The goal is the pressure at which GaInTe2 (I222) has a mean nearest-neighbour distance of 2.856 Å, to within 0.002 Å. Runs use r2SCAN+rVV10 in the unnamed code. The calculations can be run at 0, 0.5, 1 and 2 GPa and at no other settings.

At 2 GPa, the calculation gives 2.843 Å. The value so far is too low. Since pressure usually brings the atoms closer together, the next setting is 1 GPa, which gives 2.857 Å.

That is close enough to the target of 2.856 Å, and no further runs are needed. By interpolation, the setting for exactly 2.856 Å is about 1.071 GPa.